### Picking one of the crystals of space group P-6 by its volume per atom

The goal is a volume per atom of 19.7 Å³, within 0.5 Å³, among 15 crystals of space group P-6. The candidates are calculated one by one with PET-OMat-S in UPET.

Below, each candidate is shown with its mean atomic mass, known beforehand.

```
candidate    mean atomic mass (u)
NbMoN2                         54
HfNbN2                         75
NbVC2                          42
BaHgPbSe3                     130
Ta2VC3                         75
Mg5Co9Sb7                      72
CdW6SnSe6                     129
Mn3Co3AsP2                     53
Zr6SiSnB                       78
Ca3Hg3As2P                    100
Ti6FeTeS                       56
ZrTaRuN3                       69
Ta2NbV3N6                      58
ZrWO2                          77
Ta3Co3SiGe2                    99
```

For crystals of space group P-6, earlier results suggest that the mean atomic mass and the volume per atom mostly rise together, so those with a higher mean atomic mass tend to have a larger volume per atom. This guides the choice.

A first calculation for Mn3Co3AsP2 gives a volume per atom of 11.8 Å³. Because the result is too low, we choose Zr6SiSnB next, whose mean atomic mass of 78 u is higher. Its value is 19.8 Å³. Since the result agrees with the target value, 19.7 Å³, within the tolerance, this is the crystal we wanted.